For Al2AsP (P-4m2), which shear strain between [100] and [001] gives a band gap of 2.13 eV, within 0.01 eV? I find out by running GLLB-SC calculations in GPAW 26.7.0. I took crystal structures that had already been relaxed with PBE. Runs are available at 0, +1.5, +3 and +4.5 % and at no other setting.

I begin with 0 %, which yields 2.29 eV.

My first run already used a setting at one end of the range, and its value came out too high. That leaves only settings on one side, so I try +3 % next. It gives 2.13 eV. Close enough: the search finishes here, after two runs in total.